This section determines which share of Au replaced by Ag brings the bulk modulus of Au5Bi (R32) to 84.13 GPa within 1.00 GPa, using PET-OMat-S in UPET. Calculations are available only at 40, 60, 80 and 100 %.

The first run, at 80 %, gives 76.35 GPa.

The value falls short of the target, but one run alone does not reveal the direction to go. A second run at 60 % gives 83.68 GPa. This meets the target 84.13 GPa within the tolerance, and no further run is needed.